The lattice parameter a of GaN (wurtzite) as a function of pressure

The question taken up next concerns GaN (wurtzite): which pressure gives it a lattice parameter a of 3.2023 Å, to within 0.0030 Å? It is settled by calculations with PET-OMat-S in UPET 0.3.1. Calculations are available at 0, 3, 6 and 9 GPa and at no other settings.

At 0 GPa, the starting point, the result is 3.2188 Å. The value so far is too high. Since pressure usually shortens the lattice parameters, the next setting is 3 GPa, which gives 3.2006 Å. This lies within the tolerance of the target, and the search ends after two runs.